This study addressed the biaxial strain in the (111) plane required for a density of 14.47 g/cm³ in YbInAu2 (Heusler), within 0.02 g/cm³. The density was calculated with PBEsol using VASP. Only the settings -1.5, -0.75, 0, +0.75 and +1.5 % were available for the calculations.

At -0.75 %, the initial run resulted in 14.35 g/cm³.

The value obtained so far was too low. Since stretching a crystal usually lowers its density, the search moved to -1.5 %, which gave 14.46 g/cm³.

This value fell within the tolerance, so the search was concluded after two runs.